A target defect formation energy among point defects in crystals that contain zirconium

We search 12 point defects in crystals that contain zirconium for a defect formation energy of 1.936 eV, with a tolerance of 0.300 eV. Candidates are calculated one by one using PBEsol in the unnamed plane-wave code.

For each candidate the maximum shift of a host atom is already known from previous calculations, as shown below.

```
candidate,crystal structure,defect,max. shift of a host atom (Å)
Ca4ZrHf3S12,Pm,"S vacancy (site 7 of 12), cell of 39 atoms",0.36
Zr5HfN6,C2/m,"N interstitial, cell of 25 atoms",0.30
ZrHfCN,P4/mmm,"Zr vacancy, cell of 31 atoms",0.08
Zr2Hf2TiN5,R3m,"Hf-on-Ti antisite, cell of 40 atoms",0.04
ZrCr2N3,I4/mmm,"C interstitial, cell of 25 atoms",0.74
ZrHf2Sn3N8,P1,"Zr-on-Sn antisite (site 2 of 3), cell of 28 atoms",0.05
ZrHf3Nb4N8,P-6m2,"Zr-on-Hf antisite, cell of 32 atoms",0.02
Zr2HfTi2N5,Cm,"Ti vacancy (site 1 of 2), cell of 29 atoms",0.15
ZrN,rock salt,"N interstitial, cell of 33 atoms",0.30
SrZrTeO6,P312,"O vacancy, cell of 26 atoms",0.38
ZrTi3Si8,Cm,"Si vacancy (site 4 of 6), cell of 23 atoms",0.12
ZrHfO4,P2_1/m,"Hf vacancy, cell of 23 atoms",0.31
```

Within point defects in crystals that contain zirconium, earlier results show that the defect formation energy is mostly higher when the maximum shift of a host atom is larger. Candidates are chosen with this in mind.

1. For the N interstitial in ZrN, the first candidate, the calculation gives 6.949 eV.
2. The value is too high. The Si vacancy in ZrTi3Si8, with a smaller maximum shift of a host atom of 0.12 Å, comes next and gives 1.747 eV.

This is the crystal the search was looking for.